Goal: a minimum direct gap of 1.08 eV, within 0.10 eV, among 11 crystals of four elements. One candidate per run, calculated with PBE in ABINIT 10.8.3. The structures were relaxed beforehand with LDA. The following table gives the mean atomic mass of every candidate, known in advance.

<table>
<tr><th>candidate</th><th>structure</th><th>mean atomic mass (u)</th></tr>
<tr><td>HgPbTeSe</td><td>P3m1</td><td>153.6</td></tr>
<tr><td>Sr2NbAlO6</td><td>P4/mmm</td><td>39.1</td></tr>
<tr><td>CsPbBr2Cl</td><td>P4/mmm</td><td>107.1</td></tr>
<tr><td>RbKSn2O3</td><td>R-3m</td><td>58.6</td></tr>
<tr><td>CsPbIBr2</td><td>P4/mmm</td><td>125.4</td></tr>
<tr><td>Ca2TaAlO6</td><td>I4/m</td><td>38.4</td></tr>
<tr><td>B3SbAsP</td><td>Imm2</td><td>43.3</td></tr>
<tr><td>ScZnInO4</td><td>R3m</td><td>41.3</td></tr>
<tr><td>NaTaSO2</td><td>P4/mmm</td><td>53.6</td></tr>
<tr><td>LaAl2BiO6</td><td>P4/mmm</td><td>49.8</td></tr>
<tr><td>Al2GaInO6</td><td>Cm</td><td>33.5</td></tr>
</table>

Within crystals of four elements, candidates with a higher mean atomic mass have mostly shown a smaller minimum direct gap in earlier results, which directs the selection.

1. HgPbTeSe comes first and gives 0.45 eV.
2. To raise the result, CsPbBr2Cl is tried, with a lower mean atomic mass of 107.1 u. It gives 1.36 eV.
3. From a straight line through the last two runs, the target lies near a mean atomic mass of 121.4 u. CsPbIBr2 (125.4 u) is nearest among the rest and gives 1.12 eV.

With this crystal the target 1.08 eV is met, and the search ends after three runs.